Here there are 17 crystals of space group P-3m1, and the goal is the one whose elastic constant C44 comes to 189.50 GPa, within 7.00 GPa. Each candidate is calculated separately with PET-OMAD-S, using UPET.

The earlier calculations give us the formation energy of every candidate, as the table shows:

| candidate | formation energy (eV/atom) |
|---|---|
| HfNb2 | 0.075 |
| Hf3CN2 | -1.688 |
| Al3Cu | -0.032 |
| YNbBe2Ge2 | -0.538 |
| LiCu2AgTe2 | -0.160 |
| HfMoCN | -0.596 |
| Ru3Si2 | -0.356 |
| AgPtBi2 | -0.141 |
| CaMg2Bi2 | -0.577 |
| YSc5N6 | -2.037 |
| Hf2TiN3 | -1.928 |
| GeSn2S3 | -0.392 |
| MgHg2N2 | 0.472 |
| ZrNb2MoN4 | -1.101 |
| Ca2MgTe3 | -1.375 |
| YScInN3 | -1.240 |
| BaSrPt2As2 | -0.957 |

For crystals of space group P-3m1, earlier results show that the formation energy and the elastic constant C44 mostly move in opposite directions, with a higher formation energy going along with a lower elastic constant C44, and that guides the search.

1. We start with GeSn2S3, and its elastic constant C44 comes out as 51.53 GPa.
2. We're below the target, so we pick Hf2TiN3, whose formation energy of -1.928 eV/atom is lower. That gives 195.34 GPa.

So this is the crystal we were looking for.